SiC (zinc blende): finding the right biaxial strain in the (111) plane for a target density

Here's the question. At what biaxial strain in the (111) plane does the density of SiC (zinc blende) reach 3.10 g/cm³, within 0.01 g/cm³? We answer it with Tersoff calculations in LAMMPS 22 Jul 2025. Runs are possible at -2, -1, 0, +1 and +2 %. That's the full list.

The first run is at 0 %, and it gives 3.21 g/cm³. Right now we are too high. Here is the physics: stretching a crystal usually lowers its density. That points to +2 %. The result is 3.10 g/cm³. That is inside the tolerance. We end the search after two runs.